The exercise asked which of 12 crystals that contain molybdenum had a Young's modulus of 69.32 GPa, within 10.00 GPa. The Young's modulus was calculated with PET-OMat-S in UPET, one candidate at a time.

From earlier calculations, the mean nearest-neighbour distance was available for all candidates, as shown here.

\begin{tabular}{lr}
\hline
candidate & mean nearest-neighbour distance (Å) \\
\hline
TaNbAgMo3 (Cmm2) & 2.766 \\
Ir3Mo3SiGe2 (P-6) & 2.452 \\
TaWMoP3 (R3) & 2.481 \\
Zr2TiMoN2 (Amm2) & 2.134 \\
WMoSi2Ge2 (Cmmm) & 2.649 \\
WMo3N4 (P2/m) & 2.178 \\
Hg6Mo (Fm-3m) & 3.052 \\
TiMoSi2 (R-3m) & 2.513 \\
RuMoN2 (P-3m1) & 2.155 \\
Mo3Si3C5 (Cm) & 1.917 \\
Ti4Ni2WMoSi8 (Cm) & 2.393 \\
TiNb2Mo3 (P4/mmm) & 2.778 \\
\hline
\end{tabular}

Among crystals that contain molybdenum, earlier results showed that the Young's modulus was mostly lower where the mean nearest-neighbour distance was larger. The search followed this trend. For the first candidate, WMoSi2Ge2, the calculation gave 331.81 GPa. Being too high, the result led to the choice of Hg6Mo, a crystal with a larger mean nearest-neighbour distance of 3.052 Å, which yielded 71.50 GPa. This crystal met the target within the tolerance, and the search ended after two runs.